This search uses PBEsol in VASP to find the pressure at which Nb3Sn (Pm-3n) reaches a volume per atom of 17.833 Å³ within 0.040 Å³. Only a fixed set of settings is available for the runs, namely 0, 3, 6 and 9 GPa.

To start, we try 0 GPa, which gives 18.145 Å³.

The result so far is too high. Since pressure lowers the volume per atom, the next setting should lie on the side that corrects this, so we ran 6 GPa, which gave 17.575 Å³.

The last two runs define a straight line, and it meets the target at about 3.3 GPa. Since 3 GPa is the nearest setting we can use, we run there and find 17.848 Å³.

That is close enough to the target of 17.833 Å³, and no further runs were needed. In total the search took three runs.

The table below lists every run described above, in the order in which it was made.

| pressure (GPa) | volume per atom (Å³) |
|---|---|
| 0 | 18.145 |
| 6 | 17.575 |
| 3 | 17.848 |